## Setting biaxial strain in the (001) plane to obtain a target maximum zone-centre phonon frequency without LO shift for GeSnO2 (P4/nmm)

This search looked for the biaxial strain in the (001) plane that brought the maximum zone-centre phonon frequency without LO shift of GeSnO2 (P4/nmm) to 524.2 cm⁻¹, with a tolerance of 3.0 cm⁻¹, using r2SCAN+rVV10 in VASP 6.6.1. Only the settings -3, -1.5, 0, +1.5 and +3 % were available for the runs.

The first run, at +1.5 %, gave 541.0 cm⁻¹.

Being too high, the first result alone did not indicate which way to move. A second run at 0 % gave 556.4 cm⁻¹.

A linear estimate from the last two runs put the target at about +3.1 %, so the next run was made at the nearest available setting, +3 %. It gave 525.7 cm⁻¹.

This was within the tolerance of the target, and the search ended after three runs.